## Finding the biaxial strain in the (001) plane that gives CsCdCl3 (cubic perovskite) the right density

The aim here is to find the biaxial strain in the (001) plane at which the density of CsCdCl3 (cubic perovskite) reaches 3.78 g/cm³, within 0.01 g/cm³. Calculations with r2SCAN in VASP provide the answer. Runs are available at 0, +1.5, +3 and +4.5 % and at no other settings.

The first run, at 0 %, gives 4.01 g/cm³. So far the result is too high. Physics offers a guide here: stretching a crystal usually lowers its density. Following that hint, the next run uses +3 % and yields 3.85 g/cm³.

On a linear estimate, the target lies at about +4.3 %. The nearest setting that can be used is +4.5 %, and it gives 3.78 g/cm³. That is within the tolerance, so the search ends there, after three runs.